Goal for ZrPtSi (half-Heusler): find the biaxial strain in the (001) plane that gives a volume per atom of 18.628 Å³, to within 0.020 Å³. Runs are done in UPET 0.3.1 at the PET-MAD-S 1.6+D3(BJ) level. We can set up runs at -1.5, -1, -0.5 and 0 % and at no other setting.

Run 1, at 0 %, yields 18.743 Å³. Current value too high. As stretching a crystal usually gives it more volume, -1 % is the setting to try now. It gives 18.577 Å³. A straight line through the last two runs reaches the target at about -0.69 %. The nearest available setting is -0.5 %, which gives 18.662 Å³. Result: no setting found. The target, 18.628 Å³, lies between what -1 % and -0.5 % give. These two are neighbours and both fall outside the tolerance. Of the two, -0.5 % is closer, at 18.662 Å³. A linear estimate places the target near -0.70 %.